Calculations with PBEsol in Quantum ESPRESSO were used to determine at which pressure the minimum direct gap of ScAlO3 (R32) came to 4.567 eV, within 0.004 eV. Runs were possible at 0, 2, 4 and 8 GPa and at no intermediate or further settings.

At 0 GPa, the first run gave 4.523 eV. At the outermost setting the value was too low. This left the settings on one side only, and of these 4 GPa was taken next. It gave 4.567 eV. The search was therefore finished, having reached 4.567 eV within the tolerance.